Bulk modulus among crystals that contain arsenic

Among 9 crystals that contain arsenic, find one with a bulk modulus of 81 GPa to within 1 GPa. Each candidate needs its own LDA calculation in CP2K. Each candidate's formation energy is already known from earlier work. Here they are.

| candidate | formation energy (eV/atom) |
|---|---|
| GaIn2AsP2 (P3m1) | -0.26 |
| Cd2As3P (C2) | -0.03 |
| GaIn2As2P (I-4m2) | -0.24 |
| Ga2AsP (P-4m2) | -0.37 |
| Al3AsP2 (Imm2) | -0.59 |
| ZnSnAsP (P3m1) | -0.13 |
| GaIn2As3 (P3m1) | -0.22 |
| Al3GaSb2As2 (Pm) | -0.29 |
| Al3SbAs2 (I-4m2) | -0.37 |

Earlier results for crystals that contain arsenic show a pattern. Those with a higher formation energy mostly have a lower bulk modulus. This guides our choice.

GaIn2As3 comes first. Its bulk modulus is 63 GPa.

A lower formation energy should bring the value up. So we try Al3AsP2, at -0.59 eV/atom. The result is 84 GPa.

The result is above the target. We move to Ga2AsP, with a higher formation energy of -0.37 eV/atom. Its result is 81 GPa.

The search ends here. This crystal is the one.